Among 8 films with (11-20) faces that contain sulfur, which one reaches an ionisation energy of 6.28 eV, to within 0.04 eV? Candidates are calculated one by one with WC in GPAW. All structures had first been relaxed using r2SCAN.

The band gap of each candidate is known from earlier calculations and is listed below.

```
candidate         crystal structure   film  band gap (eV)
MgHg2S3(11-20)                 P3m1  8.2 Å            1.4
YTlS2(11-20)                   R-3m  5.9 Å            0.9
MgZnSeS(11-20)                  R3m  6.0 Å            2.5
MgS2(11-20)                    R-3m  9.8 Å            1.0
ZnHgSeS(11-20)                 P3m1  8.1 Å            1.4
Zn2BeSeS2(11-20)               P3m1  3.7 Å            3.5
ZnPbS2(11-20)                   R3m  7.8 Å            1.7
MgBeHgS3(11-20)                P3m1  3.9 Å            2.6
```

For films with (11-20) faces that contain sulfur, those whose band gap is larger have mostly had an ionisation energy that is higher as well, according to earlier results. That guides which candidate comes next.

1. Starting with ZnHgSeS(11-20), the ionisation energy is 5.86 eV.
2. Below target. The next choice is MgZnSeS(11-20), with a larger band gap of 2.5 eV, giving 5.99 eV.
3. Since the value is too low, a larger band gap is needed. MgBeHgS3(11-20) has 2.6 eV and gives 5.93 eV.
4. MgBeHgS3(11-20) does not follow the rule of thumb: its result moved away from the target. So band gap is not the whole story. The search goes on. Since the value is too low, a larger band gap is needed. Zn2BeSeS2(11-20) has 3.5 eV and gives 6.26 eV.

So this is the crystal that fits the target of 6.28 eV. The search ends after four runs.